## Biaxial strain in the (111) plane needed for WO3 (ReO3 type) to reach a target density

The task was to find the biaxial strain in the (111) plane at which the density of WO3 (ReO3 type) reached 6.94 g/cm³, within 0.01 g/cm³. This was determined with PET-OMAD-S calculations in UPET 0.3.1. No runs could be made outside the settings -1.6, -0.8, 0, +0.8 and +1.6 %.

A first calculation at -0.8 % returned 7.03 g/cm³.
It was known that stretching a crystal usually lowers its density. As the current value was too high, the search moved to 0 %, which gave 6.98 g/cm³.
By linear estimate from the two latest runs, the target lay near +0.64 %. The next run used +0.8 % and gave 6.94 g/cm³.
That value lay within the tolerance, and the search was closed.